There are 13 crystals of three elements to choose from. We want one whose volume per atom is 22.25 Å³, to within 0.60 Å³. The volume per atom is calculated for each candidate in turn, with SevenNet at the SevenNet-l3i5+D3(BJ) level.

The table below gives the known mean atomic mass of each candidate.

```
candidate        mean atomic mass (u)
TiSiC2 (P6_3mc)                 24.99
Ga3InSe4 (P3m1)                 79.98
HfGe5N8 (R-3m)                  46.69
Ga2TeSe (P-3m1)                 86.50
HfTi3Se8 (P1)                   79.49
ZrHfO4 (P2_1/c)                 55.62
MgHfO3 (P4mm)                   50.16
Si2GeO6 (C2)                    24.98
MoSeS (P6_3mc)                  68.99
SnSiO4 (F-43m)                  35.13
Sn4SeS7 (P3m1)                  64.85
Zn4Se3S (R3m)                   66.31
MgZnO2 (Cm)                     30.42
```

For crystals of three elements, earlier results link mean atomic mass and volume per atom. A higher mean atomic mass usually means a larger volume per atom. The choice follows that link.

The search begins with Ga3InSe4, which gives 25.70 Å³. The result is above the target. The next candidate should have a lower mean atomic mass. We take Zn4Se3S, whose mean atomic mass is 66.31 u, and get 21.92 Å³. This crystal matches the target within the tolerance. The search is done.